### Selecting among crystals that contain titanium by maximum zone-centre phonon frequency without LO shift

To find which of 16 crystals that contain titanium has a maximum zone-centre phonon frequency without LO shift of 393 cm⁻¹ within 20 cm⁻¹, candidates are calculated singly with PBE in VASP. For each candidate, the mean nearest-neighbour distance is known from earlier calculations:

```
candidate	structure	mean nearest-neighbour distance (Å)
Cs2TiCl6	Fm-3m	2.67
BaMgTi2O6	Pmm2	1.96
HfTiSi4	P2/c	2.57
TiAl2	Cmmm	2.73
Ti3TlC	Pm-3m	2.31
SrTiAl2O6	P4/mmm	1.98
TiPbTeO2	P4/mmm	2.38
TiZn2Ni2Au	P4mm	2.57
TiRu2Mo	P4/mmm	2.65
Ti3AlSi	Pm-3m	2.49
TiReSi	P-62m	2.52
Ti3NbN4	P4/mmm	2.12
HfTiO4	I-4m2	2.00
TiW	CsCl type	2.75
TiSnO3	Imma	2.09
TiAlC2	R-3m	2.15
```

For crystals that contain titanium, earlier results link the mean nearest-neighbour distance to the maximum zone-centre phonon frequency without LO shift: where the mean nearest-neighbour distance is larger, the maximum zone-centre phonon frequency without LO shift is mostly lower. The choice of candidates follows this.

For TiAl2, the first candidate, the maximum zone-centre phonon frequency without LO shift comes out as 348 cm⁻¹. The result falls short of the target. Cs2TiCl6, whose mean nearest-neighbour distance is smaller at 2.67 Å, follows and gives 312 cm⁻¹. Cs2TiCl6 goes against the rule of thumb and moves away from the target. Other factors than the mean nearest-neighbour distance play a part, and the search goes on. With the value too low, the next candidate is HfTiSi4, with a smaller mean nearest-neighbour distance (2.57 Å). It yields 397 cm⁻¹. This is the crystal that was looked for, and the search ends.